**Which of the crystals of space group I4/mmm has the required elastic constant C13**

Which of 10 crystals of space group I4/mmm has an elastic constant C13 of 51 GPa, within 1 GPa? We calculated the elastic constant C13 for one candidate at a time with LDA in CP2K 2026.2. The table gives the volume per atom of each candidate, taken from earlier calculations.

| candidate | volume per atom (Å³) |
|---|---|
| Ca4Sb2O | 24.057 |
| Ca4As2O | 21.551 |
| In | 24.802 |
| Ca | 40.112 |
| YSc2GaN4 | 11.415 |
| Sc2SeO2 | 13.974 |
| Ge3Te2S | 23.290 |
| Ca4Bi2O | 24.863 |
| Ca4P2O | 20.717 |
| Sb2SeO2 | 16.585 |

For crystals of space group I4/mmm, earlier results show that a larger volume per atom mostly goes with a lower elastic constant C13. The choice of candidate follows this.

1. We began with Ca4Sb2O, which gives 28 GPa.
2. Since the value falls short, we chose Ca4P2O, with a smaller volume per atom of 20.717 Å³, and obtained 33 GPa.
3. Too low. A smaller volume per atom should help, so Sb2SeO2 (16.585 Å³) comes next, giving 51 GPa.

So this is the one, and the search is complete after three runs.